# Finding the biaxial strain in the (0001) plane at which Hf8C5 (R-3m) reaches a target volume per atom

At which biaxial strain in the (0001) plane does the volume per atom of Hf8C5 (R-3m) reach 14.929 Å³, within 0.030 Å³? This section answers the question with SevenNet-0 calculations in SevenNet 0.13.0. Calculations are available only at -2, -1, 0, +1 and +2 %.

A first calculation at 0 % yields 15.263 Å³. It is known that stretching a crystal usually gives it more volume. Given a result that is too high, the search continued with -1 %, which gave 15.098 Å³. A straight line through the previous two results crosses the target at about -2.0 %. Taking the nearest available setting, -2 %, yields 14.933 Å³. This satisfies the tolerance around the target 14.929 Å³, and the search concludes after three runs.

Every run mentioned above appears in the following table, ordered as the runs were carried out.

| strain (%) | volume per atom (Å³) |
|---|---|
| 0 | 15.263 |
| -1 | 15.098 |
| -2 | 14.933 |